### Finding the biaxial strain in the (0001) plane that gives CoNi2Cu2 (R3m) a chosen density

For CoNi2Cu2 (R3m), I searched for the biaxial strain in the (0001) plane that gives a density of 9.146 g/cm³ within 0.020 g/cm³, using calculations with r2SCAN in the unnamed plane-wave code. I could only run the calculations at -1.5, -0.75, 0, +0.75 and +1.5 %.

For a starting point I chose +1.5 %. This gave 9.047 g/cm³.

The value so far was too low. Since stretching a crystal usually lowers its density, I moved to +0.75 %, which gave 9.140 g/cm³.

The result is within the tolerance, which ended the search after two runs.